We look for the strain along [0001] under uniaxial stress at which the minimum direct gap of Cd6TeSe5 (R3) reaches 2.07 eV within 0.01 eV, and answer this with PBE0@PBE calculations in GPAW 26.7.0. We use crystal structures that were relaxed beforehand with PBEsol. Only the settings 0, +1, +2 and +3 % are open to calculation.

A first calculation at +3 % gives 1.98 eV. A first result below the target at the outermost setting leaves only one direction open. The search therefore turns to +2 % and finds 2.03 eV. A straight line through the last two runs reaches the target at about +1.2 %. The nearest available setting is +1 %, and it gives 2.07 eV. The value falls within the tolerance, and the search concludes here.

The runs described so far appear in the following table in the order of their completion.

```json
[
  {"strain (%)": 3, "minimum direct gap (eV)": 1.98},
  {"strain (%)": 2, "minimum direct gap (eV)": 2.03},
  {"strain (%)": 1, "minimum direct gap (eV)": 2.07}
]
```